## Matching a wanted minimum direct gap within crystals that contain indium

Which of 15 crystals that contain indium has a minimum direct gap of 1.42 eV, within 0.09 eV? We calculate the minimum direct gap one candidate at a time with G0W0@PBE in VASP. Before these calculations, the structures had been relaxed with PBEsol.

Each candidate's mean atomic mass, already known, appears in the table below.

```
candidate    structure  mean atomic mass (u)
YGa2InN4          P2/m                 49.90
ScAl2InN4         P4mm                 33.72
Al2InAsP2        I-4m2                 50.94
Ga3InP4          P-4m2                 55.99
InAlN2           P-4m2                 42.45
BaInAs            P3m1                109.02
LaV2InO8         I-4m2                 40.30
ScGa2InN4         P3m1                 44.41
In3BP4           P-43m                 59.90
InCuO2            R-3m                 52.59
Y2GaInO6         P-3m1                 45.83
In3AsP2           Imm2                 80.22
GaIn3P4           Pmm2                 67.26
YAl2Ga2InP6         Cm                 48.58
CsInP2S6          Imm2                 50.20
```

The choice of candidates was guided by earlier results for crystals that contain indium, in which a higher mean atomic mass mostly came with a smaller minimum direct gap.

The first calculation, for InAlN2, yields 2.07 eV. Since the result lies above the target, we turn to a crystal with a higher mean atomic mass, namely Ga3InP4 (55.99 u), which yields 1.99 eV. This is too high, so a crystal with a higher mean atomic mass comes next: GaIn3P4, whose mean atomic mass is 67.26 u. It gives 1.39 eV. Since this result lies within the tolerance, the crystal is the one sought, and no further candidates were needed.